Using PBE in CP2K, we look for the pressure that brings the band gap of Si5Ge3 (Cm) to 0.347 eV, with a tolerance of 0.008 eV. Before these calculations, all structures were relaxed with r2SCAN. The available settings are limited to 0, 2, 4, 6 and 8 GPa.

At 0 GPa, the first calculation yields 0.470 eV. The value from the first run, made at one end of the range of settings, is too high. The remaining candidates all lie on one side of it. Taking 2 GPa next, we get 0.427 eV.

From a straight line through the previous two runs, the estimate is about 5.7 GPa. The next run is at 6 GPa, as near to it as we can get, giving 0.343 eV. The result is close enough to the target, so we are done after three runs.

All the runs from this section are collected in the following table, in the order in which they were done.

```
pressure (GPa)	band gap (eV)
0	0.470
2	0.427
6	0.343
```